Among 11 crystals of space group P2/m, I look for a formation energy of −2.36 eV/atom within 0.09 eV/atom. Each candidate is calculated in turn with SevenNet-l3i5 in SevenNet 0.13.0.

Earlier calculations give the mean nearest-neighbour distance for each candidate, as summarised below.

```json
[
  {"candidate": "LuVMo2", "mean nearest-neighbour distance (Å)": 2.681},
  {"candidate": "Si3SnO8", "mean nearest-neighbour distance (Å)": 1.825},
  {"candidate": "LuYO3", "mean nearest-neighbour distance (Å)": 2.235},
  {"candidate": "TiNbCu2", "mean nearest-neighbour distance (Å)": 2.641},
  {"candidate": "Al6CoCu4Ru", "mean nearest-neighbour distance (Å)": 2.493},
  {"candidate": "YSc4GaN6", "mean nearest-neighbour distance (Å)": 2.238},
  {"candidate": "TaNbMo2", "mean nearest-neighbour distance (Å)": 2.771},
  {"candidate": "TiNbMo2", "mean nearest-neighbour distance (Å)": 2.733},
  {"candidate": "AlInCu2O4", "mean nearest-neighbour distance (Å)": 1.906},
  {"candidate": "MgZnSi2O6", "mean nearest-neighbour distance (Å)": 1.776},
  {"candidate": "ZnHgPb6Te8", "mean nearest-neighbour distance (Å)": 2.997}
]
```

In earlier results for crystals of space group P2/m, candidates with a larger mean nearest-neighbour distance mostly showed a higher formation energy. I choose the next candidate accordingly.

The first candidate is ZnHgPb6Te8, for which I obtain −0.33 eV/atom.

With the result above the target, I move to YSc4GaN6, whose mean nearest-neighbour distance of 2.238 Å is smaller. The calculation gives −1.54 eV/atom.

Too high. A crystal with a smaller mean nearest-neighbour distance comes next, namely AlInCu2O4 at 1.906 Å, which gives −1.55 eV/atom.

Since the value is too high, the next candidate should have a smaller mean nearest-neighbour distance. I take MgZnSi2O6 (1.776 Å), which yields −2.30 eV/atom.

This crystal matches the target of −2.36 eV/atom within the tolerance, so it is the one I was looking for. The search took four runs.